## Finding the biaxial strain in the (001) plane that gives SrCaCu2O4 (I4/mmm) the volume per atom I want

To find the biaxial strain in the (001) plane at which SrCaCu2O4 (I4/mmm) has a volume per atom of 13.33 Å³ (within 0.02 Å³), I ran a series of PBE calculations with CP2K. We can run the calculation at -1, -0.5, 0, +0.5 and +1 % and at no other setting.

The first run, at 0 %, gives 13.11 Å³.
Because stretching a crystal usually gives it more volume, a result that is too low points toward +0.5 %. Running that setting gives 13.22 Å³.
A linear estimate from the last two results points to roughly +1.00 %. Running at +1 %, the nearest setting to that, gives 13.32 Å³.
That meets the target within the tolerance, so we can stop here.